Which share of Te replaced by S gives SnTe (rock salt) a lattice parameter a of 6.385 Å, to within 0.002 Å? We find out by calculating with PBEsol in CP2K. Here the calculations cover 0, 3.7, 6.25 and 12.5 % and no other settings.

At 6.25 %, our first calculation gives 6.365 Å. We need a higher value but can't tell the direction from one run, so we check 0 %. It gives 6.385 Å. Close enough: the result sits within the tolerance, so the search ends here.